Runs at different values of the share of Sn replaced by Pb were performed with r2SCAN in the unnamed code in order to bring the density of LaSnO (P4/nmm) to 7.1 g/cm³, within 0.1 g/cm³. The settings accessible to the calculations are restricted to 0, 25, 50, 75 and 100 %.

At 0 %, a value of 6.5 g/cm³ is obtained. A value that was too low was obtained at the extreme setting used first, so that only one side of the range was left to be searched. The calculation with 50 % gave 7.4 g/cm³. The straight line through the two latest values crosses the target at roughly 33 %. Accordingly, 25 % is chosen as the nearest available setting, and 6.9 g/cm³ is obtained. The results for 25 % and 50 %, two adjacent settings, lie on either side of 7.1 g/cm³, and both lie outside the tolerance. 25 % gives the closest value, 6.9 g/cm³. A linear estimate between the two results places the target at about 35 %.

A complete list of the runs, arranged in the sequence in which they were carried out, is given in the table below.

| share replaced (%) | density (g/cm³) |
|---|---|
| 0 | 6.5 |
| 50 | 7.4 |
| 25 | 6.9 |